## Setting the density of Hf3TiO8 (Pmmm) by means of pressure

Runs with PBEsol in VASP 6.6.1 are used to find the pressure at which Hf3TiO8 (Pmmm) reaches a density of 9.80 g/cm³. A deviation of up to 0.01 g/cm³ is accepted. Calculations are available only at 0, 1.5, 3 and 4.5 GPa.

The starting point is 0 GPa. There the value is 9.64 g/cm³. A result that is too low calls for a change of setting. The change is chosen because pressure raises the density. 1.5 GPa is taken next. It yields 9.70 g/cm³. By a straight line through the last two results, the target lies at about 4.0 GPa. Of the available settings, 4.5 GPa is nearest. It yields 9.80 g/cm³. The target of 9.80 g/cm³ is reached within the tolerance. The search ends after three runs.